A search among point defects in crystals that contain aluminium for a given substitution energy

Which of 11 point defects in crystals that contain aluminium reaches a substitution energy of 3.133 eV, within 0.200 eV? Each candidate is calculated in turn with r2SCAN+rVV10 in the unnamed plane-wave code.

Earlier calculations give the change in volume per atom of each candidate, as listed in the table below.

| candidate | crystal structure | defect | change in volume (%) |
|---|---|---|---|
| Al3Co | P4/mmm | Zn-doped, cell of 32 atoms | 1.14 |
| Al4GaInN6 | Cm | O-doped, cell of 48 atoms | 0.77 |
| Al3Ga4As5P2 | R3m | Si-doped, cell of 42 atoms | −0.04 |
| ZnAlNO | Pmc2_1 | Cl-doped, cell of 32 atoms | 5.03 |
| BaAl2O4 | P6_322 | P-doped, cell of 42 atoms | 5.43 |
| Ti3AlC2 | P6_3/mmc | V-doped, cell of 48 atoms | −0.68 |
| NbAlCo2 | Heusler | Ge-doped, cell of 32 atoms | 0.03 |
| AlGa5N6 | P3m1 | Cd-doped, cell of 48 atoms | 1.45 |
| Zr5Al2C3 | R-3m | N-doped, cell of 30 atoms | −0.68 |
| Ti2AlN | P6_3/mmc | F-doped, cell of 32 atoms | 0.50 |
| AlGa3P4 | P-43m | Ni-doped, cell of 32 atoms | −0.97 |

In point defects in crystals that contain aluminium, as earlier results show, the substitution energy mostly rises with the change in volume per atom, being higher where the change in volume per atom is larger, and the choice follows this.

For Cl-doped ZnAlNO, the first candidate, the substitution energy comes out as 5.355 eV. Too high. Moving to a smaller change in volume per atom, the next candidate is Cd-doped AlGa5N6 (1.45 %), which gives 4.134 eV. Since the result lies above the target, the next candidate should have a smaller change in volume per atom. The choice is O-doped Al4GaInN6 (0.77 %), giving −0.469 eV. A linear estimate from the last two results places the target near a change in volume per atom of 1.30 %. The closest remaining candidate is Zn-doped Al3Co (1.14 %), which gives 1.338 eV. After four runs, the search closes without a match. The guiding rule and the data gathered point to a change in volume per atom between 1.14 % and 1.45 %, but none of the remaining candidates lies there. The nearest value obtained was that of Cd-doped AlGa5N6, at 4.134 eV.